**Selecting from chlorine-doped crystals by maximum gap near the Fermi level**

Among 12 chlorine-doped crystals, a crystal with a maximum gap near the Fermi level of 2.5 eV, within 0.1 eV, is sought. The candidates are calculated individually with PBE in VASP 6.6.1. Earlier calculations provide the distance to the site's neighbours for every candidate, as given in the following table.

\begin{tabular}{lrrr}
\hline
candidate & crystal structure & defect & mean distance to neighbours (Å) \\
\hline
ZrHf2TiO8 & Pm & Cl-doped, cell of 24 atoms & 2.781 \\
TlAgSe & Pnma & Cl-doped, cell of 24 atoms & 3.058 \\
Al2P3H3O9 & P6\_3/m & Cl-doped, cell of 34 atoms & 2.331 \\
MgZnO2 & P3m1 & Cl-doped, cell of 32 atoms & 2.389 \\
MgO & R-3m & Cl-doped, −2.4\% biaxial strain in the (111) plane, cell of 32 atoms & 2.315 \\
BiSbTe2Se & – & Cl-doped, sheet, cell of 20 atoms & 3.155 \\
Zn2CdS3 & R3 & Cl-doped, cell of 24 atoms & 2.678 \\
Zn2CdSeS2 & Imm2 & Cl-doped, cell of 30 atoms & 2.687 \\
ZnS & wurtzite & Cl-doped, cell of 36 atoms & 2.593 \\
La2Zr2O7 & Fd-3m & Cl-doped, cell of 44 atoms & 2.696 \\
Zn2Cd2HgS5 & R3m & Cl-doped, cell of 30 atoms & 2.864 \\
ZnSnO3 & R32 & Cl-doped, cell of 40 atoms & 2.529 \\
\hline
\end{tabular}

Among chlorine-doped crystals, a larger distance to the site's neighbours has in earlier results mostly gone together with a smaller maximum gap near the Fermi level. The search makes use of this tendency.

The search starts with Cl-doped Zn2Cd2HgS5, and the result is 0.5 eV.

The result is too low, so a crystal with a smaller distance to the site's neighbours is taken next: Cl-doped MgZnO2, with a distance to the site's neighbours of 2.389 Å. It gives 1.3 eV.

The value lies below the target. Moving to a smaller distance to the site's neighbours, the next choice is Cl-doped MgO (distance to the site's neighbours: 2.315 Å), with the result 4.4 eV.

Drawing a straight line through the last two points gives a distance to the site's neighbours of approximately 2.360 Å. Among the candidates not yet calculated, Cl-doped Al2P3H3O9 (2.331 Å) is nearest, and it gives 2.5 eV.

Since the value is sufficiently close to the target of 2.5 eV, this is the crystal that was being looked for. The search required four runs.